**Tuning the electronic permittivity of Li2Te (antifluorite) through the pressure**

Which pressure gives Li2Te (antifluorite) an electronic permittivity of 5.262? A result within 0.010 counts as a hit. Runs are made with PBEsol in VASP 6.6.1. The runs are limited to 0, 2, 4 and 6 GPa.

At 6 GPa, the first run gives 5.349. The first run sits at one end of the available settings. Its value is too high. Settings on one side remain to be tried. Next comes 4 GPa, with a result of 5.266. The tolerance is met. The search took two runs in total.